**Finding a crystal with a specified Young's modulus among crystals that contain zinc**

The goal is a crystal with a Young's modulus of 210.1 GPa, within 3.0 GPa. The candidates are 10 crystals that contain zinc. We compute them one after another with MACE-MPA-0 in MACE. For each candidate, the formation energy is known from previous calculations. These values are shown below.

| candidate | structure | formation energy (eV/atom) |
|---|---|---|
| YZn2Cu | Heusler | -0.229 |
| MgZn2HgS4 | P3m1 | -0.771 |
| ZnNiS4 | P2_1/c | -0.293 |
| Zn2TeSe | P-6m2 | -0.282 |
| ZnAl3GaCdO8 | P-1 | -2.316 |
| ZnCu2SnO4 | P-3m1 | -1.014 |
| Zn4TeSe2O | P-42m | -0.752 |
| Mg2Zn2CdO5 | R3m | -1.933 |
| MgZnSn2O4 | P4/mmm | -1.257 |
| ZnAu2O4 | I4_1/amd | -0.532 |

Previous results on crystals that contain zinc indicate that the Young's modulus is mostly lower where the formation energy is higher. The search relies on this trend. The first candidate is ZnAu2O4. Its Young's modulus comes out as 63.8 GPa. The value lies below the target, so we move to a lower formation energy. ZnAl3GaCdO8 has -2.316 eV/atom and gives 209.9 GPa. The search is complete after two runs, as this crystal meets the target within the tolerance.